The study searches 8 crystals that contain nitrogen for one with an effective electron mass of 0.4 mₑ, within 0.1 mₑ. We compute the effective electron mass for one candidate after another, using r2SCAN+D4 in the unnamed plane-wave code. The following table collects the minimum direct gap of the candidates, taken from earlier calculations.

\begin{tabular}{lrr}
\hline
candidate & structure & minimum direct gap (eV) \\
\hline
B2PN & P-6m2 & 0.56 \\
B2PN & Amm2 & 1.41 \\
Zn2GaPN4 & I-4 & 3.46 \\
GaBAsN & P-6m2 & 0.30 \\
CaMg2N2 & P-3m1 & 2.82 \\
HgH4C3Br2N & P-1 & 2.95 \\
LiH2N & I-4 & 4.14 \\
HgH4C3NCl2 & P-1 & 3.07 \\
\hline
\end{tabular}

The search draws on earlier results for crystals that contain nitrogen, in which the effective electron mass is mostly larger where the minimum direct gap is larger.

B2PN (P-6m2) comes first and gives 0.1 mₑ.

The result falls short of the target. We therefore pick B2PN (Amm2), whose minimum direct gap is larger at 1.41 eV, and obtain 0.5 mₑ.

It is the crystal the search is after, so no further candidate is checked.